## Adjustment of the biaxial strain in the (0001) plane to reach a chosen strain normal to the plane for Si5GeSnC5 (P3m1)

This workflow searches for the biaxial strain in the (0001) plane that brings the strain normal to the plane of Si5GeSnC5 (P3m1) to 0.41 % (tolerance 0.05 %). Each run is a GFN1-xTB calculation in tblite 0.8.0. Runs are possible at -1, -0.5, +0.5 and +1 % and at no other setting.

Starting at +1 % gives a value of -0.44 %. At this point the result is too low. It is known that a crystal that is stretched in a plane usually gets thinner across it, so the search moves to +0.5 %, obtaining -0.22 %. The last two runs, joined by a straight line, point to about -0.93 %. Running at the nearest available setting, -1 %, gives 0.51 %. With the target bracketed by -1 % and +0.5 %, the search continues at -0.5 %. The result is 0.24 %. No setting meets the tolerance. The target of 0.41 % lies between the results for the neighbouring settings -1 % and -0.5 %, but neither is close enough. The nearer is -1 %, at 0.51 %. A straight line between the two results reaches the target at about -0.81 %.

All runs from this workflow are summarised in the following table, in order of execution.

```
strain (%),normal strain (%)
1,-0.44
0.5,-0.22
-1,0.51
-0.5,0.24
```